## Solution: the biaxial strain in the (0001) plane needed for a given density of HfTaC2 (R-3m)

The task is to find the biaxial strain in the (0001) plane at which HfTaC2 (R-3m) has a density of 13.799 g/cm³, to within 0.010 g/cm³. The density is calculated with MACE-MPA-0 in MACE 0.3.16. Runs are possible at -1.5, -1, -0.5 and 0 % and at no other setting.

We start at -0.5 %. The result is 13.611 g/cm³. The value so far is too low. Since stretching a crystal usually lowers its density, the next setting to try is -1 %, which gives 13.704 g/cm³.

A linear estimate based on the last two runs gives about -1.51 %. Running at the nearest setting, -1.5 %, yields 13.799 g/cm³. Since this value lies within the tolerance, no further run is needed.